The task is to find, among 9 crystals of space group R3m that contain phosphorus, one whose minimum direct gap equals 0.41 eV within 0.05 eV. Each candidate is calculated in turn with VASP 6.6.1 at the LDA level. The crystal structures were relaxed beforehand with r2SCAN. The following table gives the mean atomic mass, already known, for every candidate.

| candidate | mean atomic mass (u) |
|---|---|
| Ga7As6P | 69.2 |
| AlGa3As2P2 | 56.0 |
| K4CdAsP | 53.5 |
| Ga4In3P7 | 60.0 |
| AlIn3As2P2 | 72.9 |
| Al4SbAsP2 | 45.8 |
| K4BeAsP | 38.8 |
| Al4GaAsP4 | 37.6 |
| AlGa4P5 | 46.1 |

In earlier results for crystals of space group R3m that contain phosphorus, the mean atomic mass and the minimum direct gap mostly change in opposite directions: a higher mean atomic mass is accompanied by a smaller minimum direct gap. The choice of candidates follows this trend. Starting with K4CdAsP, the result is 0.69 eV. Since the result is too high, a higher mean atomic mass is required. The candidate Ga4In3P7 (60.0 u) gives 0.61 eV. The value exceeds the target. Next, Ga7As6P is chosen for its higher mean atomic mass (69.2 u), and 0.42 eV is obtained. This is the crystal that was sought, and the search ends after three runs.